The biaxial strain in the (010) plane needed for a chosen mean nearest-neighbour distance in HfNb3N4 (Pmm2)

Target: a mean nearest-neighbour distance of 2.2225 Å for HfNb3N4 (Pmm2), with a tolerance of 0.0020 Å. We vary the biaxial strain in the (010) plane and calculate each case with PET-MAD-S 1.6 in UPET. The available runs are at -1.5, -0.75, 0, +0.75 and +1.5 % only.

We start at 0 % and get 2.2138 Å. The current value is too low, and stretching a crystal usually moves its atoms apart. So the next run uses +0.75 %. The result is 2.2221 Å. That is inside the tolerance. No further runs are needed.